Pressure as a handle on the minimum direct gap of ZnSnO2 (P4mm)

At which pressure does the minimum direct gap of ZnSnO2 (P4mm) reach 1.24 eV, to within 0.03 eV? We answer this with PBE+D3(BJ) calculations in GPAW. Runs are possible only at the following settings: 0, 2, 4 and 6 GPa.

At 2 GPa, the first result is 1.52 eV.

The value is above the target. Since one run gives no direction, we try 0 GPa next, which gives 1.78 eV.

A straight line through the last two runs reaches the target at about 4.2 GPa. The nearest available setting is 4 GPa, which gives 1.36 eV.

From the last two runs, a linear estimate places the target at about 5.1 GPa. At 6 GPa, the nearest available setting, we obtain 1.23 eV.

That is within the tolerance, which ends the search after four runs.